## The biaxial strain in its plane at which WTeSe (single layer) reaches a target minimum direct gap

The question here is which biaxial strain in its plane gives WTeSe (single layer) a minimum direct gap of 2.04 eV, to within 0.02 eV. Calculations with HSE06, run in VASP, are used to answer it. The structures used here had been relaxed beforehand with a different method, PBEsol. The possible settings for a run are limited to -0.5, 0, +0.5 and +1 %, so the answer has to be found among these values.

Run 1 is made at 0 %. It gives 1.99 eV.

A second run at +0.5 % is needed, as the value is too low and one point alone cannot show which way to go. It yields 1.91 eV.

From the last two results a linear estimate of −0.31 % follows. The nearest available setting to this is −0.5 %, which gives 2.07 eV.

Settings −0.5 % and 0 % are adjacent, and their results enclose the target of 2.04 eV. Both miss it by more than the tolerance. The best available choice is −0.5 %, which gives 2.07 eV. A straight line between the two points crosses the target near −0.31 %.